## Search over thickness of a film with (11-20) faces for a set band gap in Zn2CdHgS4 (P3m1)

For Zn2CdHgS4 (P3m1), the thickness of a film with (11-20) faces is varied until the band gap comes within 0.040 eV of 1.993 eV. All runs use r2SCAN in the unnamed plane-wave code. All calculations start from structures that had been relaxed with PBEsol. No setting other than 3.9, 5.9, 7.9 and 9.8 Å is open for a run.

The first calculation is done at 7.9 Å. It gives 2.185 eV. The value lies above the target. A second point is needed. At 9.8 Å, the result is 1.980 eV. The result meets the target within the tolerance. No further runs are needed.